The target is an effective electron mass of 0.669 mₑ, within 0.020 mₑ. The candidates are 12 crystals that contain sodium. Each is calculated in turn with PBEsol in VASP 6.6.1.

Each candidate's band gap was calculated before. The values are listed here.

```
candidate   structure  band gap (eV)
Cs3NaF4         Pm-3m            4.4
Na6S2ClO8F      Fm-3m            4.8
Na3TaNb2O9         Cm            2.1
NaLiAg6I8       F-43m            1.7
NaTiSnBiO6         R3            2.3
Na3LuF6        P2_1/c            5.5
K7NaS4          P-43m            2.3
KNa2TlF6        Fm-3m            3.4
Na2CuBr3        P-3m1            1.4
NaCaAs         P4/nmm            1.0
NaLuHf2O6        Pmm2            3.1
KNaLi2Te2        Pmma            2.0
```

We limit the rule to crystals that contain sodium. For these, earlier results show that a larger band gap mostly means a larger effective electron mass. The next candidate is chosen accordingly.

1. First candidate: Na3TaNb2O9, with an effective electron mass of 0.501 mₑ.
2. The value falls short of the target. We pick a larger band gap. KNa2TlF6 has 3.4 eV and yields 0.657 mₑ.

This matches the target of 0.669 mₑ. The crystal sought is found after two runs.